At which biaxial strain in the (0001) plane the band gap of InGeTe3 (P-31m) reaches 0.25 eV, within 0.01 eV, is determined below by a series of LDA calculations in GPAW 26.7.0. The crystal structures had been relaxed beforehand with r2SCAN+rVV10. The available runs are restricted to the settings -0.5, 0, +0.5 and +1 %.

At +0.5 %, the first run yields 0.20 eV. This is below the target, and a single run does not show in which direction to move. A second run is therefore made at +1 %. It gives 0.15 eV.

A linear estimate from the last two runs places the target near 0.00 %. The closest setting available, 0 %, yields 0.25 eV. This lies within the tolerance, and the search is complete after three runs.